In this example, the question is which of 12 crystals that contain platinum has a formation energy of -0.6850 eV/atom, within 0.0300 eV/atom. We calculate the formation energy for one candidate at a time, using PBEsol in GPAW 26.7.0.

Since the volume per atom of each candidate was calculated earlier, we can list it right away:

```
candidate,structure,volume per atom (Å³)
K2PtI3Br,Amm2,38.525
PtIr,CsCl type,14.840
BaAlPt,P-6m2,26.627
Pd3PtSe8,R-3,19.317
AlCuAgPt,Pmmm,14.245
PdPtSi2,Pmc2_1,14.775
Ti4PdPt3Si3Sn,R3m,17.262
Al4Pt3Ir,Pm,14.958
Pt2Ir2WMo3,Pmm2,14.710
NiCu6Pt,P4/mmm,11.767
TiPtSn,half-Heusler,19.400
NbPtSi2,Pmmm,14.398
```

Earlier results for crystals that contain platinum show that those with a larger volume per atom mostly have a lower formation energy. We can use this to guide the choice.

Starting with Pt2Ir2WMo3, the calculation yields -0.3423 eV/atom. Because the result is too high, we choose TiPtSn, whose volume per atom of 19.400 Å³ is larger. Its result is -0.8530 eV/atom. A straight line through the last two results puts the target at a volume per atom of about 17.857 Å³. Among the crystals left, Ti4PdPt3Si3Sn comes nearest (17.262 Å³), and it gives -0.8540 eV/atom. Here Ti4PdPt3Si3Sn breaks the rule of thumb, since its result lies further from the target. This shows that volume per atom is not everything, so we keep searching. Because the result is too low, we choose PdPtSi2, whose volume per atom of 14.775 Å³ is smaller. Its result is -0.6641 eV/atom. Here we have found the crystal we wanted, after four runs.